We want the biaxial strain in its plane at which the film height of Sn4Te4Se3S (single layer) comes to 3.417 Å, give or take 0.005 Å, and we are finding it with PBE in CP2K. For now, the set of settings we can run is limited to -1, 0, +1 and +2 %.

Starting from -1 %, we get 3.448 Å. A value that is too high from the very end of the range narrows things down to one side. Our next run therefore used 0 %, and it returned 3.420 Å. We are now within the tolerance of the target, so no further runs are needed. In total the search took two runs.